For GeSnO4 (P2_1/c), we look for the biaxial strain in the (001) plane at which the band gap comes to 0.67 eV, allowing 0.01 eV either way. We use PBE in the unnamed plane-wave code for each calculation. Only the settings -0.8, 0, +0.8 and +1.6 % can be used for the runs, so we have to pick from this list.

The first run, at 0 %, gives 0.77 eV. This value is above the target. With only one run, we cannot yet tell which direction helps, so we try +1.6 % next and get 0.66 eV. This result is within the tolerance, and we are done after two runs. For exactly 0.67 eV, interpolation between the runs gives a setting of about +1.455 %.